# Selection of a crystal with a chosen ionisation energy from films that contain silicon

The goal is a crystal with an ionisation energy of 4.446 eV, within 0.100 eV, from among 17 films that contain silicon. Each candidate is computed separately using PBEsol in VASP 6.6.1. The structures used here are those obtained by relaxation with PBE. Earlier calculations give the band gap for every candidate. The values are as follows.

| candidate | crystal structure | film | band gap (eV) |
|---|---|---|---|
| SiGeO4(001) | P2_1/c | 7.0 Å | 2.9 |
| SnSiO4(110) | I4_1/amd | 9.3 Å | 1.7 |
| Ga2SiTe(11-20) | P3m1 | 8.3 Å | 0.9 |
| Si2SnO6(001) | C2/c | 5.1 Å | 1.8 |
| Si2GeSnC2(11-20) | P3m1 | 3.5 Å | 0.6 |
| LiSiNO(100) | Pca2_1 | 13.1 Å | 3.6 |
| Si7Ge(010) | Cmm2 | 14.2 Å, H-capped | 0.4 |
| Si2GeC(11-20) | R3m | 3.4 Å | 0.6 |
| SiGeSn2(11-20) | P3m1 | 6.4 Å, H-capped | 1.5 |
| Si2Sn(010) | Imm2 | 6.2 Å, H-capped | 1.0 |
| SiGe3Sn2(010) | Cm | 4.3 Å, H-capped | 1.6 |
| SiGe2Sn(110) | I-42d | 4.2 Å, H-capped | 1.8 |
| K2Si2Pb2O7(10-10) | P-3 | 14.9 Å | 3.1 |
| SiGe(010) | Imm2 | 5.9 Å, H-capped | 1.5 |
| SiGeN2O(010) | Cc | 8.5 Å | 2.2 |
| SiC(110) | zinc blende | 20.1 Å, H-capped | 1.4 |
| SiGe2C(11-20) | P3m1 | 7.2 Å | 0.2 |

Previous results for films that contain silicon relate the two properties. Those with a larger band gap mostly have a higher ionisation energy, and this directs the choice. SiGeSn2(11-20) is calculated first and gives an ionisation energy of 4.988 eV. This is too high, so a crystal with a smaller band gap is next: Si2Sn(010), with 1.0 eV. It gives 4.810 eV. A value above the target calls for a smaller band gap. The choice is Si2GeSnC2(11-20), whose band gap is 0.6 eV, and its result is 4.704 eV. To bring the value down, a candidate with a smaller band gap is taken: Si7Ge(010), at 0.4 eV. The result is 4.425 eV. This crystal is the one sought, and the search ends.